For Zn2SiSnO6 (R3), the biaxial strain in the (0001) plane giving a band gap of 2.087 eV, with a tolerance of 0.020 eV, was searched for. The calculations were carried out at the PBE+D3(BJ) level using CP2K. Structural relaxation had been performed with PBEsol before the calculations reported here. Runs are available at 0, +0.8, +1.6 and +2.4 % only.

At 0 %, a value of 2.329 eV was obtained in the first run. A value above the target was obtained in the first run, which used a setting at one end of the range. The search is therefore continued on the one remaining side, with +0.8 %. The result is 2.207 eV.

The last two results, joined by a straight line, place the target at about +1.59 %. At +1.6 %, the nearest setting available, 2.079 eV was obtained. This lies within the tolerance, and the search is ended.